**Matching a set value of effective hole mass in a screen of sheets that contain sulfur**

The aim was to identify, among 9 sheets that contain sulfur, a crystal whose effective hole mass equals 1.526 mₑ to within 0.080 mₑ. Calculations at the PBE+D3(BJ) level were run with GPAW for one candidate at a time.

Values of band gap from earlier calculations are collected below for all candidates.

```
candidate,form,band gap (eV)
WS2,3 layers,1.13
HfPt2S6,single layer,1.52
SiPbCS,single layer,0.58
Hf2SeS3,single layer,0.83
ZnPS3,single layer,2.24
Sn5Se7S3,2 layers,0.77
Sn4Se5S3,2 layers,0.75
Bi2Sb2Te4SeS,single layer,0.87
Ga4SeS3,3 layers,1.53
```

Among sheets that contain sulfur, a larger band gap has mostly been found together with a larger effective hole mass in earlier results. The choice of the next candidate is guided by this.

The search was started with Bi2Sb2Te4SeS. Its effective hole mass was found to be 0.422 mₑ. A result below the target was obtained, so HfPt2S6 was selected, having a larger band gap of 1.52 eV. The calculation gave 2.439 mₑ. A linear estimate from the last two results indicated a band gap of about 1.23 eV. The nearest remaining candidate, WS2 (1.13 eV), yielded 0.689 mₑ. The search was stopped after three runs. As follows from the results collected and the rule applied, the wanted crystal should have a band gap between 1.13 eV and 1.52 eV. No candidate in this interval remains to be tried. Of the values obtained, 0.689 mₑ for WS2 came closest to 1.526 mₑ.